# Finding the biaxial strain in the (110) plane that gives CsBr (CsCl type) the wanted minimum direct gap

The aim is to find the biaxial strain in the (110) plane at which CsBr (CsCl type) reaches a minimum direct gap of 4.30 eV, to within 0.01 eV. We use WC calculations, run in Elk 10.4.9. Before these calculations, all structures were relaxed with PBEsol. We can only run the calculation at -2.4, -1.2, 0, +1.2 and +2.4 %.

The first run, at +1.2 %, gives 4.37 eV. This is above the target, and one point is not enough to show which way to move. A second run at 0 % gives 4.44 eV. A linear estimate based on the last two runs gives about +2.4 %. The closest available choice is +2.4 %, which yields 4.30 eV. That falls within the tolerance, which finishes the search after three runs.

Here is a summary of all the runs above, listed in the order we ran them.

| strain (%) | minimum direct gap (eV) |
|---|---|
| 1.2 | 4.37 |
| 0 | 4.44 |
| 2.4 | 4.30 |